Target: a band gap of 2.603 eV for Li8PbO6 (R-3), with a tolerance of 0.008 eV. We vary the biaxial strain in the (11-20) plane and calculate each case with PBEsol in VASP 6.6.1. Any run has to use one of -3, -2, -1 and 0 %. Settings in between are not available.

The first calculation is at -3 %, and it gives 2.696 eV.

The first run used an end of the available range and gave a value above the target. Only settings on one side remain, so -1 % is run next. It gives 2.602 eV. That is inside the tolerance. No further runs are needed.